### Which share of Ga replaced by Al gives the wanted transverse speed of sound for Ga4GeSb2Te (I-42m)

Target: a transverse speed of sound of 2.421 km/s for Ga4GeSb2Te (I-42m), within 0.010 km/s. The setting to vary is the share of Ga replaced by Al. All runs use PBEsol in the unnamed plane-wave code. Only 0, 25, 50, 75 and 100 % can be used. Other settings are not available for runs.

First run: at 50 %, the value is 2.482 km/s. The value is too high. With only one run, the right direction is unclear. The second run, at 25 %, gives 2.419 km/s. This is within the tolerance. The search ends. By interpolation, the setting for exactly 2.421 km/s is about 25.8 %.